## Finding the pressure at which SrSiO3 (cubic perovskite) reaches a given lattice parameter a

The target is a lattice parameter a of 3.62 Å for SrSiO3 (cubic perovskite), within 0.01 Å, and the setting to find is the pressure. The runs used PBEsol+D3 in SIESTA. Runs are possible only at 0, 5, 10 and 15 GPa.

The first run, at 0 GPa, gives 3.65 Å.

The value so far is too high. Since pressure usually shortens the lattice parameters, the next run was 10 GPa, which gave 3.60 Å.

A straight line through the last two runs reaches the target at about 6.0 GPa. The nearest available setting is 5 GPa, which gives 3.62 Å.

That is within the tolerance of the target, so the search ends here.

Below is each run mentioned so far, in the sequence in which it was carried out.

| pressure (GPa) | a (Å) |
|---|---|
| 0 | 3.65 |
| 10 | 3.60 |
| 5 | 3.62 |